## Screening films that contain selenium for a target electron affinity

The 12 films that contain selenium are searched for an electron affinity of 3.81 eV, within 0.07 eV, by calculating one candidate at a time with r2SCAN in GPAW. Values of band gap for the candidates, taken from earlier calculations:

```
candidate         crystal structure    film  band gap (eV)
MgBeSe2(11-20)                 P3m1   5.8 Å          3.285
Cd3Se2S(010)                 Cmc2_1  11.0 Å          1.633
SnSeS(110)                     Imma   8.0 Å          0.998
GaCuSe2(110)                  I-42d   5.9 Å          0.897
Zn3Se2S(100)                 Cmc2_1   5.9 Å          2.977
Zn3Te2Se(11-20)                P3m1   4.3 Å          2.894
BeCd4Te3Se2(010)                 Cm   8.6 Å          2.005
CdPbSeS(11-20)                  R3m   8.1 Å          1.864
CdPbSe2(10-10)               P6_3mc  11.0 Å          1.677
ZnCdSe2(010)                 Pmc2_1  21.6 Å          1.575
Li2Se(110)             antifluorite  17.0 Å          3.634
ZnCd2Te2Se(010)                Imm2   4.4 Å          1.879
```

For films that contain selenium, earlier results link a larger band gap mostly to a smaller electron affinity. The search uses this to choose candidates.

First candidate: SnSeS(110), giving 5.05 eV. Too high, hence a larger band gap. BeCd4Te3Se2(010), at 2.005 eV, gives 3.78 eV. The value falls inside the tolerance, so the search stops with this crystal.